Using MACE-MPA-0 in MACE 0.3.16, I looked for the strain along [110] under uniaxial stress at which the volume per atom of LiYCu4 (F-43m) equals 15.46 Å³ to within 0.01 Å³. I could only run the calculations at -2.25, -1.5, -0.75 and 0 %, so the answer has to come from those settings.

I began with 0 %, which gives 15.60 Å³. So far the value was too high. It is well established that stretching a crystal usually gives it more volume, so the next setting to try was -0.75 %, and it gave 15.55 Å³. A straight line through the last two runs reaches the target at about -2.10 %. The nearest setting available is -2.25 %, and it gives 15.46 Å³. That is close enough to the target of 15.46 Å³, so the search ends after three runs.